### Finding a given electron affinity within films that contain germanium

The aim is to find, among 10 films that contain germanium, one with an electron affinity of 2.968 eV, within 0.060 eV. Candidates are calculated one by one with r2SCAN in VASP.

The table lists the band gap for each candidate, taken from earlier calculations.

| candidate | crystal structure | film | band gap (eV) |
|---|---|---|---|
| Cu2GeSe3(100) | Imm2 | 4.0 Å | 0.8 |
| Sc2HfGeO7(010) | Cm | 8.8 Å | 4.5 |
| Si3Ge(100) | Pmn2_1 | 7.8 Å, H-capped | 2.0 |
| Ge3Sn2Te4Se(11-20) | R3m | 4.3 Å | 1.0 |
| MgSc2GeO6(010) | P2_1/c | 10.6 Å | 3.6 |
| Si4GeSn(010) | Imm2 | 6.0 Å, H-capped | 1.2 |
| CsGeBr2Cl(010) | Cm | 4.0 Å | 3.9 |
| Sc2GeTe4(100) | I-4m2 | 8.7 Å | 0.7 |
| Ge2TeSe(010) | Cm | 12.1 Å | 0.9 |
| MgGeO2(001) | Pnma | 15.1 Å | 1.8 |

For films that contain germanium, earlier results show band gap and electron affinity mostly moving in opposite directions. A larger band gap therefore points to a smaller electron affinity.

First calculated is Si4GeSn(010): 3.091 eV.

This is too high, so the next candidate has a larger band gap: Si3Ge(100), at 2.0 eV. It gives 2.998 eV.

This crystal fits the target, and no further candidates are needed.